This section searches for the pressure that brings the density of AuSi4 (Ccce) to 6.240 g/cm³, to within 0.030 g/cm³, using PET-OMat-S calculations in UPET 0.3.1. Calculations can be run only at the settings 0, 2.5, 5 and 10 GPa, so the answer has to be taken from among these values.

The search starts at 10 GPa, with a result of 6.773 g/cm³.

It is known that pressure raises the density. As the value obtained so far is too high, the search moves to 2.5 GPa, and the result there is 6.393 g/cm³.

Drawing a straight line through the two latest points puts the target at roughly -0.5 GPa. At 0 GPa, the nearest available setting, the result is 6.246 g/cm³.

The result lies within the tolerance, and the search stops here.